Finding the strain along [110] under uniaxial stress that gives SiC (zinc blende) a wanted uniaxial stress

Question: at what strain along [110] under uniaxial stress is the uniaxial stress of SiC (zinc blende) equal to -4.252 GPa, within 0.900 GPa? Method: PBEsol calculations with Quantum ESPRESSO. Only the settings -2, -1, +1 and +2 % are available for runs.

The search begins at +2 %, which gives 8.672 GPa.

The current value is too high. Since more stretching needs more tensile stress, we choose +1 %, and the result is 4.454 GPa.

Draw a straight line through the last two results: it hits the target near -1.1 %. The nearest setting we can use is -1 %, and it gives -4.698 GPa.

This is within the tolerance, so the search stops here.